## A search of crystals that contain arsenic for a chosen Young's modulus

Calculations with PET-MAD-S 1.6 in UPET are used, one candidate at a time, to find which of 9 crystals that contain arsenic reaches a Young's modulus of 220.58 GPa, allowing 5.00 GPa. Earlier calculations give the volume per atom of each candidate, as listed in the table below.

| candidate | structure | volume per atom (Å³) |
|---|---|---|
| ZnSnAsP | I2_12_12_1 | 23.95 |
| K4AgAuAs2 | C2/m | 29.53 |
| Zr4GeAs7 | Pm | 19.26 |
| Al3AsN2 | P3m1 | 13.63 |
| ZnCdPb2As4 | I-4 | 28.21 |
| Ga2In2Sb3As | Pmm2 | 30.22 |
| MgCd2AsP | P3m1 | 21.53 |
| PtSbAs | P2_13 | 20.62 |
| B4As2PN | R3m | 11.27 |

Earlier results for crystals that contain arsenic show that those with a larger volume per atom mostly have a lower Young's modulus, and this guides the choice of candidates.

First to be calculated is ZnCdPb2As4, which comes out at 60.98 GPa.

That is too low, so a crystal with a smaller volume per atom is chosen next: Al3AsN2, whose volume per atom is 13.63 Å³. It gives 156.26 GPa.

To bring the result up, a crystal with a smaller volume per atom is needed, and B4As2PN, with a volume per atom of 11.27 Å³, gives 217.79 GPa.

With this the result falls inside the tolerance, which identifies the crystal that was looked for.